One candidate at a time, r2SCAN calculations in GPAW are used to find which of 12 crystals of space group Pm reaches a minimum direct gap of 1.03 eV, to within 0.10 eV.

From earlier calculations, the volume per atom is available for every candidate. These values are tabulated below.

```
candidate    volume per atom (Å³)
Ge6Sn2TeSe7                  25.2
ZrHf2SiO8                    11.4
Si5Ge3                       21.1
Si4Ge6SnPb                   24.0
B2AsP                        12.7
LiAuH2S2                     16.6
Si3Ge3N8                     11.4
Ge2SnN4                      13.7
Ga2In2AsP3                   23.6
Zr2TiPb3O9                   14.0
Si5GeSn2                     23.8
Al4Sb2AsP                    25.4
```

For crystals of space group Pm, a larger volume per atom has mostly been found together with a smaller minimum direct gap in earlier results. The next candidate was selected on this basis.

The search begins with Zr2TiPb3O9, which gives 3.14 eV. To bring the value down, Ga2In2AsP3 is calculated (volume per atom 23.6 Å³, larger): 1.02 eV. The crystal sought is therefore this one. No further candidates were examined.